The share of Se replaced by S at which Mg3ZnSe4 (Cm) has a lattice parameter a of 15.10 Å (tolerance 0.04 Å) is determined from a series of PBE calculations with VASP. Calculations are available only at 0, 25, 50, 75 and 100 %.

At 75 %, the calculation yields 14.80 Å.

The result lies below the target. To find out which way the value moves, a run at 25 % is made, giving 15.23 Å.

The straight line through the previous two results meets the target at roughly 40 %, so the next run is at 50 %, the closest setting available. It gives 15.11 Å.

The value of 15.11 Å at 50 % lies within the tolerance, and the search ends after three runs.